### Screening crystals that contain magnesium for a given effective hole mass

This section describes how I searched 11 crystals that contain magnesium for an effective hole mass of 0.859 mₑ (within 0.030 mₑ), computing the effective hole mass for each candidate in turn with PBEsol in VASP 6.6.1. Each candidate's band gap was already available from earlier calculations. I list them here.

```json
[
  {"candidate": "MgHfAl2O6", "structure": "Imm2", "band gap (eV)": 3.93},
  {"candidate": "Mg4Te3S", "structure": "Pm-3m", "band gap (eV)": 0.46},
  {"candidate": "MgHgS2", "structure": "P3m1", "band gap (eV)": 0.74},
  {"candidate": "MgCd3Se2S2", "structure": "R3m", "band gap (eV)": 0.82},
  {"candidate": "Y2MgGeO6", "structure": "P4/mmm", "band gap (eV)": 2.68},
  {"candidate": "Mg3Zn3Te5Se", "structure": "P31m", "band gap (eV)": 1.02},
  {"candidate": "Mg7CdTe2Se2S4", "structure": "Pm", "band gap (eV)": 1.56},
  {"candidate": "MgCd7Te2Se2S4", "structure": "Pm", "band gap (eV)": 0.32},
  {"candidate": "Mg2Zn5O7", "structure": "R3m", "band gap (eV)": 0.93},
  {"candidate": "Ca2Mg3CdSb4", "structure": "Cm", "band gap (eV)": 0.56},
  {"candidate": "MgGeP2", "structure": "I-42d", "band gap (eV)": 1.29}
]
```

For crystals that contain magnesium, earlier calculations show that the effective hole mass mostly rises with the band gap: a larger band gap usually comes with a larger effective hole mass. This guided my choice. For the first candidate, Mg7CdTe2Se2S4, the calculation gives 0.507 mₑ. Because this is too low, I picked Y2MgGeO6 next, with a larger band gap (2.68 eV). The calculation yields 0.862 mₑ. The search therefore ends here, with this crystal as the one sought.